We want to find the biaxial strain in the (11-20) plane at which Zn3SeS2 (P3m1) has a volume per atom of 21.669 Å³, to within 0.070 Å³. The calculations use PBE in VASP 6.6.1. In this set of calculations, runs are possible at -2.4, -1.2, 0, +1.2 and +2.4 % and nowhere in between.

Our first calculation is at -1.2 %, and it gives 20.970 Å³. We are too low at the moment. Recall that stretching a crystal usually gives it more volume. Following that, we try +1.2 % next, which gives 21.631 Å³. That meets the target, so we stop after two runs.